# Searching crystals of space group P-4m2 that contain germanium for a wanted mean nearest-neighbour distance

The goal is to find, among 13 crystals of space group P-4m2 that contain germanium, one with a mean nearest-neighbour distance of 2.53 Å to within 0.03 Å. We compute the mean nearest-neighbour distance candidate by candidate, using SevenNet-l3i5 in SevenNet. The table gives the mean atomic mass for all the candidates, known beforehand.

```
candidate	mean atomic mass (u)
SiGe2Pb	95.14
Hf2Si4GeSnO16	38.19
ZnGeAs2	71.96
Si3Ge	39.22
Si14GeSn	36.53
ZrNbGe2O8	38.12
HfGeO4	52.52
Ge3Pb	106.27
NiPt2IrGe2	131.06
SiGeSn2	84.53
NiPd2SiGe2	74.15
ZnGeO2	42.50
GeSnC14	22.47
```

Here is what guides the choice: among crystals of space group P-4m2 that contain germanium, a higher mean atomic mass mostly goes with a larger mean nearest-neighbour distance, going by earlier results.

1. The first candidate is ZnGeAs2, and it gives 2.48 Å.
2. The result lies below the target. The next candidate therefore has a higher mean atomic mass, namely NiPd2SiGe2 at 74.15 u, and gives 2.52 Å.

This is the crystal that meets 2.53 Å, and we stop.